Calculations with PBEsol, run in VASP, are used to find the pressure at which Ba3ZrTi2O9 (Cmm2) has a lattice parameter b of 16.90 Å to within 0.01 Å. Calculations are restricted to 0, 2.5, 5, 7.5 and 10 GPa, with no values in between.

The search starts at 10 GPa, which gives 16.84 Å.

So far the value is too low. It is known that pressure usually shortens the lattice parameters. Accordingly, 7.5 GPa is tried next and gives 16.90 Å.

This is within the tolerance, so the search ends.